Which of the crystals of four elements has the wanted Debye temperature

The task is to find which of 14 crystals of four elements has a Debye temperature of 667 K, to within 20 K. We work through the candidates one by one. The calculations use SevenNet-0 in SevenNet.

For each candidate, the volume per atom is already known from earlier calculations. The table shows these values.

| candidate | volume per atom (Å³) |
|---|---|
| SiGe4SnN8 (R3m) | 10.51 |
| Hf2Ti2NbC5 (Imm2) | 11.44 |
| Li2TaSbO6 (R3) | 10.78 |
| AlGaInN3 (Cm) | 12.68 |
| Zn2Hg2SeS3 (P3m1) | 24.31 |
| HfTiCO (R3m) | 11.24 |
| Y3Sc2GaN6 (Cm) | 13.05 |
| Mg3Zn4CdO8 (Pm) | 12.84 |
| Mg4Te2SeS (Pm) | 29.35 |
| Hf2Ti3NbN6 (Cm) | 10.62 |
| Fe2CoNi4Pd (Pmmm) | 11.71 |
| Mg3Cd3SeS5 (Pmm2) | 19.95 |
| TiTaVN3 (P-6) | 10.77 |
| Bi4IBr3O4 (Pm) | 24.05 |

Among crystals of four elements, a larger volume per atom mostly goes with a lower Debye temperature. This is known from earlier results. It guided my choice.

For Li2TaSbO6, the first candidate, we get 559 K.

This is too low. So we pick a crystal with a smaller volume per atom: SiGe4SnN8, with 10.51 Å³. It gives 655 K.

This result is within the tolerance, so the search is over. This is the crystal we wanted.